### Finding a crystal with a set formation energy among crystals that contain gallium

The question is which of 11 crystals that contain gallium has a formation energy of −0.389 eV/atom, within 0.030 eV/atom. I answer it by calculating the candidates one after another with rSCAN in GPAW 26.7.0. Here are the known values of the mean nearest-neighbour distance for the candidates, taken from earlier calculations.

| candidate | structure | mean nearest-neighbour distance (Å) |
|---|---|---|
| Ga3Sb2As | I-4m2 | 2.572 |
| Ga2AsP | Cm | 2.394 |
| Ga3AsP2 | I-4m2 | 2.392 |
| YGaO3 | P6_3/mmc | 2.003 |
| YGaN2 | P-4m2 | 2.078 |
| GaInAs2 | R3m | 2.504 |
| ZnAlGaSiAs4 | I-4 | 2.401 |
| GaP | wurtzite | 2.369 |
| GaAlAs2 | P3m1 | 2.457 |
| GaBSbP | P3m1 | 2.157 |
| VGa2 | P6_422 | 2.560 |

I used a trend from earlier results for crystals that contain gallium. Those with a larger mean nearest-neighbour distance mostly also have a higher formation energy. The first candidate is YGaO3, with a formation energy of −2.993 eV/atom. Since the result is too low, I moved to Ga3Sb2As, whose mean nearest-neighbour distance is larger at 2.572 Å. The result is −0.292 eV/atom. Drawing a straight line through the two latest results suggests a mean nearest-neighbour distance of roughly 2.552 Å. The closest remaining crystal is VGa2, at 2.560 Å, which yields −0.053 eV/atom. Against the rule of thumb, VGa2 took the result further from the target. The mean nearest-neighbour distance is clearly not the only factor, and the search goes on. Since the result is too high, I moved to GaInAs2, whose mean nearest-neighbour distance is smaller at 2.504 Å. The result is −0.396 eV/atom. This crystal meets the target of −0.389 eV/atom, and I stopped the search here.